### Identification of a crystal with a prescribed change in volume per atom among bromine-doped crystals

Which of 11 bromine-doped crystals has a change in volume per atom of 2.017 %, to within 0.200 %, is determined by calculating one candidate after another with r2SCAN in the unnamed plane-wave code.

The candidates are listed below together with their distance to the site's neighbours, taken from earlier calculations.

```
candidate	crystal structure	defect	mean distance to neighbours (Å)
CdSe	rock salt	Br-doped, cell of 32 atoms	2.9650
Hf5Te4	I4/m	Br-doped, cell of 27 atoms	2.8878
LaMo6S8	R-3	Br-doped, cell of 30 atoms	2.6959
Cu2GeS3	Imm2	Br-doped, cell of 30 atoms	2.7092
SnO2	Pbcn	Br-doped, cell of 24 atoms	2.5172
Cd3SeS2	Imm2	Br-doped, cell of 30 atoms	2.8966
AlCuO2	P6_3/mmc	Br-doped, cell of 32 atoms	2.4628
AlAs	zinc blende	Br-doped, cell of 54 atoms	2.7504
InCuSe2	I-42d	Br-doped, cell of 32 atoms	2.8261
MgBe4Se4S	Imm2	Br-doped, cell of 50 atoms	2.6086
ZnInAsTe	R3m	Br-doped, cell of 28 atoms	2.8543
```

For bromine-doped crystals, a larger distance to the site's neighbours has been found in earlier results to go mostly with a smaller change in volume per atom, and the selection was guided accordingly.

Starting with Br-doped ZnInAsTe, a value of 1.173 % is obtained.

As the value falls short of the target, a candidate with a smaller distance to the site's neighbours is chosen, namely Br-doped AlAs (2.7504 Å), which yields 0.527 %.

The rule of thumb is not followed by Br-doped AlAs, whose result moved away from the target. Factors other than the distance to the site's neighbours therefore play a role, and the search is continued. With the result below the target, Br-doped LaMo6S8 is selected next for its smaller distance to the site's neighbours of 2.6959 Å. This yields 1.887 %.

This is within the tolerance of the target, 2.017 %, and this crystal is therefore identified as the one sought. The search ended after three runs.